Among 9 crystals that contain gallium, we look for one with a maximum zone-centre phonon frequency without LO shift of 182.39 cm⁻¹, to within 7.00 cm⁻¹. Candidates are calculated one after another with LDA in CP2K. The table gives the volume per atom of the candidates, taken from earlier calculations.

```
candidate   structure  volume per atom (Å³)
GaCuI4           C2/m                 29.82
GaInN2           R-3m                 10.83
Ga2AsP            R3m                 20.93
GaAlSb2         P-4m2                 28.09
GaSbTe3           R3m                 28.39
Ga2Se3           R-3m                 20.48
GaInTeSe         P3m1                 28.73
Ga2Cu2Se3S         C2                 20.24
Ga4Sb2AsP         I-4                 24.09
```

The choice is guided by earlier results for crystals that contain gallium: in these, a larger volume per atom mostly comes with a lower maximum zone-centre phonon frequency without LO shift.

First candidate: Ga2Se3, with 239.15 cm⁻¹.

Too high, so a larger volume per atom is chosen: Ga4Sb2AsP, at 24.09 Å³. Result: 349.82 cm⁻¹.

The result for Ga4Sb2AsP moved away from the target, against the rule of thumb. The volume per atom is therefore not all that counts. The search continues. To lower the result, GaCuI4 is taken next, with a larger volume per atom of 29.82 Å³. It gives 179.39 cm⁻¹.

The result is within the tolerance, so this is the crystal that was looked for.